Screening crystals that contain gallium by volume per atom: a guide for beginners

Our question is which of 8 crystals that contain gallium has a volume per atom of 12.209 Å³, allowing a tolerance of 0.600 Å³. We calculate the volume per atom with PBEsol in VASP, one candidate after another. The table below gives the mean atomic mass of each candidate, a value we already know before the search begins.

| candidate | structure | mean atomic mass (u) |
|---|---|---|
| AgGaS2 | Pmn2_1 | 60.4 |
| Be3Ga | P-6m2 | 24.2 |
| GaIn3As2N2 | Pm | 74.0 |
| Al2GaCd3As3Se3 | Cm | 76.9 |
| Y3Al2GaIn2N8 | Cm | 45.8 |
| AlGa7N8 | P3m1 | 39.2 |
| ScAlGaInN4 | P2/m | 39.1 |
| Ga2AuBi3 | P6/mmm | 160.6 |

To choose among the candidates, we rely on earlier results for crystals that contain gallium. In those, a higher mean atomic mass has mostly been accompanied by a larger volume per atom.

A first calculation for GaIn3As2N2 gives 19.779 Å³. The result is too high. Following our rule, we turn to Be3Ga, which has a lower mean atomic mass of 24.2 u, and obtain 10.996 Å³. Estimate by straight line: mean atomic mass ≈ 31.1 u. Next ScAlGaInN4 (39.1 u): 10.390 Å³. For ScAlGaInN4 the rule of thumb fails, since the value moved away from the target. We keep in mind that the mean atomic mass is not all that counts and continue. Since the result is too low, the next candidate should have a higher mean atomic mass. Y3Al2GaIn2N8, at 45.8 u, gives 11.905 Å³. That is close enough to 12.209 Å³, which makes this crystal the one we wanted. We needed four runs to find it.